## Tuning the density of Li3SbS3 (R-3) through the biaxial strain in the (0001) plane

We search for the biaxial strain in the (0001) plane that gives Li3SbS3 (R-3) a density of 2.74 g/cm³ within 0.01 g/cm³. The density is calculated with r2SCAN in VASP 6.6.1. Only the settings -2, -1, 0, +1 and +2 % are available for calculation.

The search starts at 0 %, which gives 2.71 g/cm³. The search has so far given a value that is too low. We used the fact that stretching a crystal usually lowers its density to choose the next setting. That setting is -2 %. The result is 2.77 g/cm³. A straight line through the last two runs reaches the target at about -1.0 %. The nearest available setting is -1 %, which gives 2.75 g/cm³. This result matches the target of 2.74 g/cm³ within the tolerance. The search ends here, after three runs.